**Control of the uniaxial stress of BaAlGeH (P3m1) by the strain along [0001] under uniaxial stress**

For BaAlGeH (P3m1), the strain along [0001] under uniaxial stress is sought at which the uniaxial stress comes to 0.835 GPa within 0.090 GPa. The runs use PBEsol in SIESTA 5.4.2. Calculations are available only at the following settings: -1.6, -0.8, +0.8 and +1.6 %.

The run at -1.6 % comes first and gives -0.908 GPa.

The result is too low, and because more stretching needs more tensile stress, the next setting is +0.8 %. It yields 0.446 GPa.

By a linear estimate, the target lies at about +1.49 %. The next run uses the nearest available setting, +1.6 %, and gives 0.879 GPa.

The result meets the target of 0.835 GPa within the tolerance, so no further run is needed. The search took three runs.

All runs, in the order performed, are collected in the table below.

```
strain (%)  uniaxial stress (GPa)
-1.6                       -0.908
0.8                         0.446
1.6                         0.879
```